Calculations with PBE in VASP 6.6.1 are used to find out which strain along [001] under uniaxial stress brings the density of Mg2CdPI2Cl (P4/mmm) to 4.174 g/cm³, to within 0.005 g/cm³. Calculations can only be carried out at the following settings: -2, -1, 0, +1 and +2 %.

The search starts at 0 %, where the result is 4.228 g/cm³. Because stretching a crystal usually lowers its density, and the value at this point is too high, it makes sense to move to +2 %. This run gave 4.176 g/cm³. With this value inside the tolerance, the search is finished.